At which pressure does the lattice parameter a of Co3RuSi8 (C2/m) come to 12.603 Å, within 0.007 Å? Runs with PBEsol in VASP were made to find out. Only the settings 0, 1.5, 3, 4.5 and 6 GPa were available for the runs.

The first run, at 0 GPa, gave 12.618 Å. The value so far was too high. Since pressure usually shortens the lattice parameters, the next run used 3 GPa, which gave 12.550 Å. The target lay between the results at 0 GPa and 3 GPa, so the next run was made at 1.5 GPa, between the two. It gave 12.583 Å. Neither 0 GPa nor 1.5 GPa, adjacent among the available settings, gave a result within the tolerance, although 12.603 Å lay between their results. Interpolating linearly between the two suggested about 0.6 GPa. The better result came from 0 GPa, with 12.618 Å.